The density of Al3Ga5As8 (Cm) as a function of pressure

This section follows a search for the pressure at which the density of Al3Ga5As8 (Cm) equals 4.771 g/cm³ within 0.020 g/cm³, using GFN1-xTB in tblite. We cannot choose the setting freely, because runs are possible only at 0, 2, 4 and 8 GPa.

A first calculation at 0 GPa yields 4.620 g/cm³. Our current result is too low. We know from physics that pressure raises the density. This points to 4 GPa as the next setting, and the calculation gives 4.892 g/cm³.

Drawing a straight line through the last two results, we expect the target near 2.2 GPa. We run the closest available setting, 2 GPa, and obtain 4.764 g/cm³. This is within the tolerance of the target, so the search ends here.